The aim was to find, among 10 crystals that contain iodine, one whose density is 5.40 g/cm³ to within 0.10 g/cm³. I used WC in Quantum ESPRESSO and calculated one candidate at a time.

For all candidates, the mean atomic mass was known beforehand. It is listed here.

| candidate | structure | mean atomic mass (u) |
|---|---|---|
| CsPbI3 | Pnma | 144.16 |
| CsI | rock salt | 129.91 |
| KI | rock salt | 83.00 |
| InTlAg2I4 | I422 | 130.32 |
| NaAgIBr | R3m | 84.42 |
| La2I3Br3 | P-6 | 112.28 |
| TlAgI2 | I4/mcm | 141.51 |
| InAgI2 | I4/mcm | 119.12 |
| CsBaI3 | Pnma | 130.19 |
| In4I2BrCl | Cm | 103.55 |

Among crystals that contain iodine, earlier results show that those with a higher mean atomic mass mostly have a higher density. I used this to guide the choice.

The first candidate is La2I3Br3, and its density comes out as 5.51 g/cm³.

Too high, so I looked for a lower mean atomic mass and took NaAgIBr (84.42 u). The result is 5.14 g/cm³.

The linear estimate from the last two results is a mean atomic mass of about 104.00 u. Among the remaining crystals, In4I2BrCl with 103.55 u is nearest, and its result is 5.37 g/cm³.

I therefore take this crystal as the answer to the search, after three runs in total.